Determination of the strain along [100] under uniaxial stress at which GeSn3O8 (C2/m) attains a target minimum direct gap

For GeSn3O8 (C2/m), the strain along [100] under uniaxial stress giving a minimum direct gap of 0.695 eV, with a tolerance of 0.010 eV, was searched for. The calculations were carried out at the PBE level using GPAW 26.7.0. For this search, computations are limited to the settings -4.5, -3, -1.5 and 0 %.

A first calculation was made at 0 %, yielding 0.635 eV. A value below the target was obtained in the first run, which used a setting at one end of the range. The search is therefore continued on the one remaining side, with -3 %. The result is 0.771 eV. A linear estimate from the two most recent runs gives about -1.3 %. Since -1.5 % is the nearest available setting, it was used. The result was 0.693 eV. This lies within the tolerance, and the search is ended.

The runs are summarized below in chronological order.

```
strain (%),minimum direct gap (eV)
0,0.635
-3,0.771
-1.5,0.693
```